Using MEAM in LAMMPS, we calculate the shear modulus of 14 crystals that contain manganese one by one until one comes within 2.00 GPa of 64.41 GPa. We start from the volume per atom of the candidates, which earlier calculations have already provided.

```
candidate   structure  volume per atom (Å³)
MnCoNi6          Pmm2                 11.17
MnFe2Ni9        P-3m1                 11.26
Mn2FeCo9       P4/mmm                 11.22
MnFe5CoNi      P4/mmm                 11.74
MnCoNi6        P4/mmm                 11.14
MnFe2Ni2       P4/mmm                 11.67
MnFe6            C2/m                 11.82
MnFeCoNi5      P4/mmm                 11.29
MnFe2Ni3         P2/m                 11.57
Mn2Fe2Ni         Fmm2                 11.87
MnFe2Co2         Fmm2                 11.53
MnCo3Ni           R3m                 11.25
MnNi3      Cu3Au type                 11.29
MnFe2Co          P4mm                 11.64
```

Among crystals that contain manganese, a larger volume per atom has mostly gone together with a lower shear modulus in earlier results, which helps guide the choice here.

Our first calculation is for MnCoNi6 (Pmm2). The result is 82.92 GPa. That is too high, so we pick a crystal with a larger volume per atom next: MnFe2Ni3, whose volume per atom is 11.57 Å³. It gives 38.69 GPa. Since that falls short, we go for a smaller volume per atom. Mn2FeCo9, with a volume per atom of 11.22 Å³, gives 76.02 GPa. The result is above the target, so we move to a larger volume per atom and try MnFe2Co2, at 11.53 Å³. It gives 63.32 GPa. The result falls inside the tolerance, so this crystal is the one we were after.